To find a surface energy of 2.919 J/m² within 0.090 J/m² among 12 films with (010) faces, we calculated the candidates one at a time with LDA in GPAW 26.7.0. Earlier calculations have already provided the mean nearest-neighbour distance for all candidates. They are:

```
candidate	crystal structure	film	mean nearest-neighbour distance (Å)
NiPdSiGe(010)	Pmn2_1	16.6 Å	2.34
YTaO4(010)	P2/c	10.7 Å	1.94
Si2GeN4(010)	P2_1/m	4.4 Å	1.70
Al2In2As3P(010)	Cm	4.1 Å	2.40
TaVF(010)	Cm	4.6 Å	2.07
TaNbW2O8(010)	Cmmm	7.0 Å	1.93
BaSnS2(010)	P2_1/c	17.8 Å	2.66
Ge2SiN4(010)	P2_1/m	7.5 Å	1.74
GaAlAs2(010)	Cm	9.9 Å	2.42
AlGa4As5(010)	Cm	4.0 Å	2.38
Sc2GeTe3Se(010)	Imm2	5.7 Å	2.67
Al2GaP3(010)	Imm2	11.7 Å	2.33
```

The choice is guided by earlier results for films with (010) faces, where the surface energy is mostly lower when the mean nearest-neighbour distance is larger.

A first calculation for Al2In2As3P(010) gives a surface energy of 0.638 J/m².

Too low. We move to a smaller mean nearest-neighbour distance and try Si2GeN4(010) (1.70 Å), which gives 2.963 J/m².

Si2GeN4(010) meets the target with 2.963 J/m², after two runs.